Steering the band gap of MgZnO2 (Pmn2_1) with the thickness of a film with (100) faces

Which thickness of a film with (100) faces puts the band gap of MgZnO2 (Pmn2_1) at 2.111 eV, allowing 0.007 eV either way? Runs with PBEsol in Quantum ESPRESSO provide the answer. The calculations could be run only at 4.9, 6.5, 8.2 and 9.8 Å.

We start at 6.5 Å. The result is 2.245 eV.

The value is too high. One run cannot tell us the direction, so we try 8.2 Å next. The result is 2.167 eV.

The value moved toward the target but did not reach it. The next run, at 9.8 Å, goes further. It gives 2.115 eV.

The value at 9.8 Å is 2.115 eV, close enough to 2.111 eV. The whole search needed three runs.

All of the calculations described so far appear below. They are listed in the order they were run.

```
thickness (Å)  band gap (eV)
6.5                    2.245
8.2                    2.167
9.8                    2.115
```